**Search among crystals that contain calcium for a prescribed maximum zone-centre phonon frequency without LO shift**

The search covers 12 crystals that contain calcium, with the aim of finding a maximum zone-centre phonon frequency without LO shift of 1087 cm⁻¹ (tolerance 10 cm⁻¹). Candidates were calculated one after another with PET-MAD-S 1.6 in UPET 0.3.1.

The candidates and their volumes per atom, as obtained in earlier calculations, are as follows.

| candidate | structure | volume per atom (Å³) |
|---|---|---|
| CaAgAs | P-62m | 21.3 |
| CaSi6N8 | Imm2 | 11.7 |
| BaCa2F6 | Immm | 15.5 |
| KCaI3 | P4/mbm | 43.6 |
| Ca2Sc2As2C | P-6m2 | 23.3 |
| CaMgNF | I-4m2 | 13.4 |
| Sr2CaCl6 | I4/mmm | 29.1 |
| CaAl4PbTe8 | P422 | 32.3 |
| CsKCa2As2 | Pmmm | 38.3 |
| CaPt | P2_13 | 21.7 |
| Ca3PF3 | Pm-3m | 21.0 |
| CaY | CsCl type | 36.5 |

The choice of candidates relied on earlier results for crystals that contain calcium, in which the maximum zone-centre phonon frequency without LO shift is mostly lower where the volume per atom is larger.

The search starts with KCaI3, which gives 179 cm⁻¹.

This is below the target, so a crystal with a smaller volume per atom was chosen next: CaSi6N8, whose volume per atom is 11.7 Å³. It gives 1092 cm⁻¹.

With this result within the tolerance, the search is complete. It required two runs.